Among 11 crystals that contain indium, we look for one with an effective hole mass of 0.7 mₑ, within 0.1 mₑ, calculating each candidate separately with r2SCAN in VASP 6.6.1.

Earlier calculations give the minimum direct gap for every candidate, as shown in the table.

| candidate | minimum direct gap (eV) |
|---|---|
| Sc2In2BN5 (R3m) | 1.80 |
| Al3InO6 (Cm) | 4.26 |
| AlInO3 (R3c) | 3.10 |
| AlIn2As3 (Pm) | 0.76 |
| Al2GaIn2As5 (R3m) | 0.61 |
| GaInN2 (P-4m2) | 0.64 |
| Al2In3P5 (R3m) | 1.70 |
| AlInAs2 (P3m1) | 1.08 |
| InP (wurtzite) | 1.11 |
| CaInBr3 (Pnma) | 3.22 |
| MgZnGa2In2O8 (Pm) | 2.22 |

Earlier results indicate that, for crystals that contain indium, the effective hole mass is mostly larger where the minimum direct gap is larger. The choice of candidates follows this pattern.

1. The search begins with Al3InO6. Its effective hole mass is 3.0 mₑ.
2. The result lies above the target. The next candidate therefore has a smaller minimum direct gap: Al2In3P5, at 1.70 eV, which gives 0.3 mₑ.
3. A linear estimate from the last two results places the target near a minimum direct gap of 2.08 eV. The closest remaining candidate is MgZnGa2In2O8 (2.22 eV), which yields 1.8 mₑ.
4. Next comes Sc2In2BN5, whose minimum direct gap of 1.80 eV is closest to the linear estimate of 1.84 eV. Its result is 0.7 mₑ.

This is the crystal that was sought, and no further candidates need to be checked.